At which pressure does the density of LiCuCl2 (R-3m) reach 3.97 g/cm³, within 0.04 g/cm³? Calculations with MACE-MPA-0 in MACE 0.3.16 answer this question. Only the following settings are available for the runs: 0, 3, 6, 9 and 12 GPa.

At 0 GPa, the first run gives 3.40 g/cm³. Because pressure raises the density, a value that is too low calls for a move toward 3 GPa. The run there gives 3.64 g/cm³. A straight line through the last two runs reaches the target at about 7.1 GPa. The nearest available setting is 6 GPa, which gives 3.83 g/cm³. From a linear estimate through the last two runs, the target lies at about 8.2 GPa. The closest setting, 9 GPa, gives 3.99 g/cm³. This lies within the tolerance, and the search ends here.